# Finding a crystal with a chosen mean nearest-neighbour distance among crystals that contain zinc

One at a time, candidates from 9 crystals that contain zinc are calculated with PBE in Quantum ESPRESSO, until one shows a mean nearest-neighbour distance of 2.678 Å within 0.030 Å. The candidates and their known mean atomic mass are as follows:

```
candidate                 mean atomic mass (u)
CdZnS2 (P6_3mc)                          60.48
KZnF3 (cubic perovskite)                 32.29
LaZn2Al2 (P-3m1)                         64.73
Li2ZnSi2O6 (P2)                          21.04
ZnGeN2 (R3m)                             41.51
ScZn3Ag4 (Im-3m)                         84.07
Zn4CdS5 (R3m)                            53.42
Zn4HgS5 (R3m)                            62.24
Zn2SeS (Ima2)                            60.45
```

The choice is guided by a trend seen in earlier results for crystals that contain zinc: those with a higher mean atomic mass mostly show a larger mean nearest-neighbour distance.

The first candidate is KZnF3, with a mean nearest-neighbour distance of 2.232 Å.

That is too low, so a crystal with a higher mean atomic mass comes next: Zn4CdS5, whose mean atomic mass is 53.42 u. It gives 2.375 Å.

The result is below the target. The next candidate, LaZn2Al2, has a higher mean atomic mass of 64.73 u and gives 2.674 Å.

Since the value is within the tolerance, this crystal is the answer, and no further crystals need to be checked.